### Matching a wanted effective electron mass among crystals that contain tin

Which of 14 crystals that contain tin has an effective electron mass of 0.426 mₑ, within 0.010 mₑ? We calculate the effective electron mass of one candidate at a time with r2SCAN+D3(BJ) in VASP. All calculations start from crystal structures that PBEsol has already relaxed.

The table below shows the band gap of every candidate, taken from earlier calculations.

| candidate | structure | band gap (eV) |
|---|---|---|
| SiGeSn2O8 | Cmm2 | 2.146 |
| Cd5SnSe4S2 | P3m1 | 1.004 |
| Cs2CdSnCl6 | P4/mmm | 0.407 |
| SiGeSnCO8 | Imm2 | 2.671 |
| Mg2GeSnO6 | R3 | 3.899 |
| SiGe2SnO8 | Imm2 | 2.498 |
| Sn2CO6 | C222 | 2.255 |
| Cs2SnPbCl6 | P4/mmm | 1.379 |
| SrCaSn2O6 | Amm2 | 2.276 |
| SrCaSn2O6 | Fm-3m | 2.421 |
| SiSnC2O8 | Imm2 | 2.982 |
| Sn3PbO8 | Cmmm | 0.721 |
| CdSnO3 | R32 | 1.055 |
| Li4SnO4 | Cmcm | 3.325 |

Earlier data on crystals that contain tin suggest that the band gap and the effective electron mass rise together: a larger band gap mostly comes with a larger effective electron mass. The choice of candidates follows this.

First up is CdSnO3, yielding 0.185 mₑ. Since the value lies below the target, we choose Li4SnO4 for its larger band gap, 3.325 eV. Its result is 0.527 mₑ. The last two results, joined by a straight line, suggest a band gap of about 2.655 eV. Among those left, SiGeSnCO8 (2.671 eV) fits best. Its result is 0.386 mₑ. Drawing a straight line through the latest two points, we expect the target at a band gap of about 2.857 eV. SiSnC2O8, with 2.982 eV, is the nearest choice and returns 0.430 mₑ. That matches the target of 0.426 mₑ, and the search ends after four runs.